**A search among crystals that contain strontium for a given mean nearest-neighbour distance**

The goal was to identify which of 12 crystals that contain strontium has a mean nearest-neighbour distance of 2.7066 Å to within 0.0400 Å. For this purpose, the mean nearest-neighbour distance was calculated with SevenNet-l3i5 in SevenNet, one candidate after another. Each candidate's mean atomic mass was known beforehand and is given in the table below.

| candidate | structure | mean atomic mass (u) |
|---|---|---|
| SrNi2As2 | I4/mmm | 71.0 |
| Ba2SrO3 | P-3m1 | 68.4 |
| SrCrCdBiSe6 | F-43m | 93.5 |
| Sr5AlIn4 | P4/mmm | 92.4 |
| BaSrZrHfO6 | P4mm | 59.1 |
| SrCaHf2O6 | I-42m | 58.1 |
| Sr3Fe2NiO6 | P4/mmm | 44.1 |
| Ba3SrSn4O12 | Pmm2 | 58.3 |
| SrMg2CO | P3m1 | 32.8 |
| SrMg2Bi2 | P-3m1 | 110.8 |
| SrCaHfPbO6 | F-43m | 60.9 |
| Sr2TiSnO6 | C2/m | 43.8 |

The choice of candidates was guided by earlier results for crystals that contain strontium, in which a higher mean atomic mass mostly goes together with a larger mean nearest-neighbour distance.

The initial calculation, for SrMg2CO, gives 2.2682 Å. As the value lies below the target, the search continued with Ba3SrSn4O12, which has a higher mean atomic mass of 58.3 u and gives 2.2186 Å. The value for Ba3SrSn4O12 departs further from the target, against the expected trend, so the mean atomic mass evidently does not determine the outcome on its own. We nevertheless continued the search. As the value lies below the target, the search continued with SrCrCdBiSe6, which has a higher mean atomic mass of 93.5 u and gives 2.7287 Å. The crystal thus meets the target of 2.7066 Å within the tolerance and is the one the search was aimed at.